We look for the strain along [010] under uniaxial stress at which TiVO4 (Cm) has a volume per atom of 12.332 Å³. A deviation of up to 0.007 Å³ is accepted. Each run is a MACE-MPA-0 calculation with MACE 0.3.16. Only the settings 0, +1, +2 and +3 % are available for runs.

The first run, at 0 %, gives 12.196 Å³. The search stands at a value that is too low. It is known that stretching a crystal usually gives it more volume. Following that, the next setting is +2 %. It gives 12.286 Å³. The last two runs suggest, by a straight line, a setting of about +3.0 %. The closest we can use is +3 %. It gives 12.334 Å³. This matches 12.332 Å³ within the tolerance. No further runs are needed.